At which biaxial strain in the (001) plane does the density of NbWSe2S2 (Pm) come to 6.75 g/cm³, within 0.01 g/cm³? Calculations with rev-vdW-DF2 in VASP answer this. The data set covers -0.8, 0, +0.8 and +1.6 % and no intermediate settings.

The first run, at 0 %, gives 6.93 g/cm³. It is known that stretching a crystal usually lowers its density. With the current value too high, the next setting is +1.6 %, and it gives 6.76 g/cm³. With the target of 6.75 g/cm³ met within the tolerance, the search ends.